Tuning the entropy at 298 K of LuH2 (fluorite) through the share of Lu replaced by Ti

The aim is to find the share of Lu replaced by Ti that brings the entropy at 298 K of LuH2 (fluorite) to 14.48 J/(K·mol of atoms) within 0.20 J/(K·mol of atoms). We calculate this with PBEsol in VASP 6.6.1. We compute this quantity only at 0, 25, 50 and 75 %.

Starting at 25 %, we obtain a value of 13.10 J/(K·mol of atoms).

Being too low, this result needs a second run to indicate the direction. At 50 %, we obtain 11.76 J/(K·mol of atoms).

Since the step points in the wrong direction, we reverse and calculate at 0 %, which gives 14.61 J/(K·mol of atoms).

This run satisfies the tolerance and completes the search.